The question was at which biaxial strain in the (0001) plane the density of Ba3Sc2HfO9 (P-3m1) reached 6.33 g/cm³, within 0.01 g/cm³. We answered it with PBEsol calculations in VASP 6.6.1. The available settings were -1, -0.5, 0, +0.5 and +1 %. No others could be used.

First we tried 0 %. That gave 6.37 g/cm³. We had a value that was too high. The physics was clear: stretching a crystal usually lowers its density. So +1 % came next. Its result was 6.30 g/cm³. We drew a straight line through the last two results. It hit the target near +0.57 %. We ran the closest setting, +0.5 %, and got 6.34 g/cm³. This lay within the tolerance of the target, so we stopped.